For WSeS (single layer), the strain along a shortest lattice vector under uniaxial stress is varied until the mean nearest-neighbour distance comes within 0.0006 Å of 2.4346 Å. All runs use r2SCAN in GPAW. Runs are available only at 0, +1, +2 and +4 %.

First run: 2.4467 Å at 0 %.

The first run sat at the edge of the available settings. It came out too high. Settings on only one side are left to try. The run with +1 % gives 2.4444 Å.

Not far enough yet. The next setting is +4 %, further in the same direction. It gives 2.4350 Å.

This is within the tolerance of the target. The search ends.